# Finding the pressure that gives AgAsSe2 (R-3m) a chosen lattice parameter c

The question is: what pressure brings the lattice parameter c of AgAsSe2 (R-3m) to 18.8448 Å, to within 0.0100 Å? The calculations use PBEsol in VASP 6.6.1. The available settings are 0, 0.5, 1, 1.5 and 2 GPa. Values between them cannot be run.

Run 1 is at 0 GPa and gives 19.0451 Å.

The next run uses 1 GPa and gives 18.9417 Å. This choice follows from two facts: the value so far is too high, and pressure usually shortens the lattice parameters.

A straight line through the last two runs reaches the target at about 1.94 GPa. The nearest available setting is 2 GPa, and it gives 18.8397 Å.

No further runs are needed, because this value is within the tolerance. In total, the search took three runs.